I look among 11 crystals of four elements for one with a band gap of 0.83 eV within 0.20 eV, calculating each candidate in turn with optB88-vdW in CP2K 2026.2. The calculations start from structures previously relaxed with HSE06.

Each candidate's mean atomic mass is known beforehand and appears below.

```json
[
  {"candidate": "Sr2ZnAsP (Cmc2_1)", "mean atomic mass (u)": 69},
  {"candidate": "Cd4HgTe4Se (Imm2)", "mean atomic mass (u)": 124},
  {"candidate": "Li6SiSn2F18 (P3)", "mean atomic mass (u)": 24},
  {"candidate": "Li6Si2SnF18 (P3)", "mean atomic mass (u)": 21},
  {"candidate": "Sc3GaInN5 (Imm2)", "mean atomic mass (u)": 39},
  {"candidate": "ZnGaAsS (R3m)", "mean atomic mass (u)": 61},
  {"candidate": "ZnCd2Hg2S5 (Cm)", "mean atomic mass (u)": 85},
  {"candidate": "ZrHf2TiO8 (C2/m)", "mean atomic mass (u)": 52},
  {"candidate": "YSc3InN5 (Imm2)", "mean atomic mass (u)": 41},
  {"candidate": "LaSc3InN5 (Imm2)", "mean atomic mass (u)": 46},
  {"candidate": "BaAgSeF (P4/nmm)", "mean atomic mass (u)": 86}
]
```

Among crystals of four elements, those with a higher mean atomic mass have mostly shown a smaller band gap in earlier results. I relied on this when selecting candidates.

1. Starting with Li6SiSn2F18, I obtain a band gap of 5.86 eV.
2. That is too high, so I take a crystal with a higher mean atomic mass next: ZnCd2Hg2S5, with 85 u. It gives 0.41 eV.
3. Too low, so next comes Sr2ZnAsP with a lower mean atomic mass of 69 u, giving 0.48 eV.
4. To bring the value up, I pick ZnGaAsS, with a lower mean atomic mass (61 u), and get 0.77 eV.

ZnGaAsS gives 0.77 eV and so meets the target of 0.83 eV, after four runs in all.